## Matching a wanted electron affinity within films that contain oxygen

We seek a crystal among 12 films that contain oxygen with an electron affinity of 6.4 eV, within 0.2 eV. The electron affinity is computed for one candidate at a time. The calculations use optB86b-vdW in VASP 6.6.1. Before these calculations, the structures had been relaxed with PBE.

Earlier calculations give the band gap of each candidate. The table lists these values.

| candidate | crystal structure | film | band gap (eV) |
|---|---|---|---|
| ZnBeO2(11-20) | P3m1 | 7.4 Å | 2.430 |
| ZrGeO4(100) | I-4m2 | 7.7 Å | 2.639 |
| HfGeO4(100) | Cmmm | 6.6 Å | 1.542 |
| SnO2(001) | rutile | 9.7 Å | 0.452 |
| LaTiTaO6(11-20) | P312 | 10.5 Å | 2.816 |
| SiO2(100) | P4_12_12 | 12.7 Å | 2.179 |
| La2SO2(11-20) | P-3m1 | 4.1 Å | 2.619 |
| In2Ge2O7(110) | C2/m | 5.3 Å | 1.518 |
| SiGeO4(100) | P2_1 | 13.2 Å | 1.069 |
| Al2O3(0001) | R-3c | 8.8 Å | 4.538 |
| GeO2(0001) | P3_221 | 5.8 Å | 1.840 |
| Ta2O5(010) | Pmmn | 13.1 Å | 0.993 |

The choice rests on earlier results for films that contain oxygen. There, a larger band gap mostly comes with a smaller electron affinity.

In2Ge2O7(110) is calculated first. Its electron affinity is 6.1 eV. The value falls short of the target. We pick a smaller band gap. SiGeO4(100) has 1.069 eV and yields 6.0 eV. This result of SiGeO4(100) runs against the guide. So the band gap is not the only thing that counts. We go on with the search. To bring the value up, the search moves to a smaller band gap. With 0.993 eV, Ta2O5(010) is chosen, and it gives 4.8 eV. Ta2O5(010) breaks the rule of thumb. Its result moved away from the target. The band gap does not settle the matter alone. We keep searching. To bring the value up, a crystal with a smaller band gap is needed. SnO2(001), with a band gap of 0.452 eV, gives 6.2 eV. SnO2(001) meets the target with 6.2 eV. The search took four runs.